We search 9 crystals of space group R-3m for a maximum zone-centre phonon frequency without LO shift of 188.1 cm⁻¹, allowing 10.0 cm⁻¹. One candidate at a time is calculated with LDA in CP2K 2026.2.

Table: mean nearest-neighbour distance for each candidate, taken from earlier calculations.

| candidate | mean nearest-neighbour distance (Å) |
|---|---|
| YAlN2 | 2.183 |
| Sc2Te2Se | 2.783 |
| GaP | 2.273 |
| Ca6As3P | 2.868 |
| Ge2SeS | 2.685 |
| KScTe2 | 3.022 |
| RbLaS2 | 2.981 |
| La2GeBr2 | 3.031 |
| Sb2Te3 | 3.027 |

Guide for the search: in earlier results for crystals of space group R-3m, a larger mean nearest-neighbour distance mostly came with a lower maximum zone-centre phonon frequency without LO shift. First comes YAlN2, whose maximum zone-centre phonon frequency without LO shift is 637.4 cm⁻¹. This is too high, so the next candidate has a larger mean nearest-neighbour distance: La2GeBr2, at 3.031 Å. It gives 186.3 cm⁻¹. The match is within the tolerance, so the search over crystals is complete.